The task is to find the share of Te replaced by Se at which CdTe (wurtzite) has a lattice parameter c of 7.685 Å, to within 0.030 Å, using calculations with PET-OMat-S in UPET 0.3.1. You are limited to the settings 0, 25, 50, 75 and 100 %, and no runs can be made at values in between.

As a starting point we take 100 %, and the result is 7.158 Å. Run one took an extreme setting and fell short. Settings on one side are all that is left. Trying 50 % gives 7.417 Å. The last step went in the right direction but not far enough, so we go on to 0 %, which gives 7.667 Å. This result is within the tolerance, which completes the search.

Taken together, the calculations above make up the following list of runs, given in chronological order.

```
share replaced (%)  c (Å)
100                 7.158
50                  7.417
0                   7.667
```